## Screening crystals of space group Amm2 for a target formation energy

Task: among 10 crystals of space group Amm2, locate one whose formation energy lies within 0.100 eV/atom of −0.500 eV/atom. Each candidate gets its own AM05 calculation in SIESTA. Known beforehand for all candidates, the mean atomic mass is:

```
candidate,mean atomic mass (u)
Al4AsP3,34.5
Sn2Pb6Te5Se3,147.2
MgZn3O4,35.6
SnPbSbCl,120.8
In4AsP3,78.4
ZrHf3N2,109.1
Ga4AsP3,55.8
KLaZr2O6,45.6
Ca2NbBiO6,47.8
BaTi2PbO6,53.6
```

Among crystals of space group Amm2, a higher mean atomic mass mostly goes with a higher formation energy, according to earlier results. The search uses this to pick candidates.

We start with BaTi2PbO6 and get −2.841 eV/atom. Since the value is too low, we try Sn2Pb6Te5Se3, which has a higher mean atomic mass (147.2 u). Result: −0.444 eV/atom. This crystal fits −0.500 eV/atom, so the search closes after two runs.